Which of 15 crystals that contain silver has a maximum zone-centre phonon frequency without LO shift of 131 cm⁻¹, within 20 cm⁻¹? The maximum zone-centre phonon frequency without LO shift is calculated for one candidate at a time with SevenNet-0 in SevenNet.

The table below lists the mean nearest-neighbour distance of each candidate, taken from earlier calculations.

| candidate | structure | mean nearest-neighbour distance (Å) |
|---|---|---|
| AgAu2Bi | F-43m | 3.01 |
| YVCoAg | Amm2 | 2.51 |
| AlAg | WC type | 2.79 |
| Co6Ag5Ru3 | P3m1 | 2.58 |
| InCuAgRh | Pmmm | 2.78 |
| Al2Co2NiAg | P-4m2 | 2.45 |
| Ni3Ag3Sn2 | Pmm2 | 2.71 |
| Ca2InAgO4 | P4/mmm | 2.18 |
| InAg2Au | P4/mmm | 2.97 |
| ErAgSn | half-Heusler | 2.91 |
| Cs2AgAsCl6 | Fm-3m | 2.80 |
| ScAgGe2O6 | R-3 | 2.01 |
| InAgPCl | P-6m2 | 2.73 |
| AlCu2Ag | F-43m | 2.63 |
| Ag2HgGeSe2S2 | Fmm2 | 2.43 |

Among crystals that contain silver, a larger mean nearest-neighbour distance has mostly gone with a lower maximum zone-centre phonon frequency without LO shift in earlier results. This trend guides the choice of candidates. The first crystal to be calculated is Ni3Ag3Sn2, and the result is 215 cm⁻¹. The result is above the target. The search therefore moves to a crystal with a larger mean nearest-neighbour distance, Cs2AgAsCl6 (2.80 Å), which gives 253 cm⁻¹. The value for Cs2AgAsCl6 went in the wrong direction, despite what the mean nearest-neighbour distance suggested. The mean nearest-neighbour distance alone does not fix the result, so the search carries on. Because the value is too high, the search turns to InAg2Au, which has a larger mean nearest-neighbour distance (2.97 Å). The calculation gives 127 cm⁻¹. This value matches 131 cm⁻¹ within the tolerance, so this crystal is the one that was looked for.